## Searching among aluminium-doped crystals that contain carbon for a given substitution energy

One at a time, candidates from 13 aluminium-doped crystals that contain carbon are calculated with PET-OMat-S in UPET, until one shows a substitution energy of -1.5 eV within 0.1 eV.

The candidates and their change in volume per atom, as found in earlier calculations, are as follows.

| candidate | crystal structure | defect | change in volume (%) |
|---|---|---|---|
| Si2Ge3C | P3m1 | Al-doped, cell of 54 atoms | 0.47 |
| Si6Ge5C | Cm | Al-doped, cell of 36 atoms | 0.81 |
| SiGe2C | P3m1 | Al-doped, cell of 36 atoms | -0.19 |
| Si6GeC5 | Pmm2 | Al-doped, cell of 48 atoms | 0.65 |
| GeSn6C5 | P3m1 | Al-doped, cell of 36 atoms | -1.75 |
| MoSiC2 | P6_3mc | Al-doped, cell of 32 atoms | 1.09 |
| Si5SnC6 | Pm | Al-doped, cell of 24 atoms | 1.44 |
| Si2Ge2SnC | P3m1 | Al-doped, cell of 24 atoms | -2.28 |
| NbSi3C4 | P3m1 | Al-doped, cell of 32 atoms | 1.22 |
| Si3GeC2 | Cm | Al-doped, cell of 24 atoms | 0.59 |
| GeCS4 | I-4 | Al-doped, cell of 30 atoms | -0.30 |
| Si2GeC | R3m | Al-doped, cell of 28 atoms | 0.37 |
| TiSiC2 | R3m | Al-doped, −1% biaxial strain in the (0001) plane, cell of 64 atoms | 0.09 |

For aluminium-doped crystals that contain carbon, earlier results suggest that the substitution energy is mostly higher where the change in volume per atom is larger. The choice of candidates follows this trend.

Starting with Al-doped GeCS4, the substitution energy comes out at -1.2 eV. That is too high, so a crystal with a smaller change in volume per atom comes next: Al-doped GeSn6C5, whose change in volume per atom is -1.75 %. It gives -1.5 eV. With this result the target is met, and the search among the crystals is complete.